This search looks for the pressure that gives Ni2PtSi2Ge (Pmm2) a lattice parameter b of 3.338 Å, with a tolerance of 0.006 Å. All runs use PBE in CP2K. The available settings are limited to 0, 4, 8 and 16 GPa.

The first run, at 0 GPa, gives 3.371 Å.

It is known that pressure usually shortens the lattice parameters. The value so far being too high, 8 GPa was chosen next and gave 3.306 Å.

A straight line through the last two runs reaches the target at about 4.1 GPa. The nearest available setting, 4 GPa, gives 3.338 Å.

The value is close enough to the target, so no further run is needed. The search took three runs.

Below, each run appears in the order in which it was made.

```
pressure (GPa)  b (Å)
0               3.371
8               3.306
4               3.338
```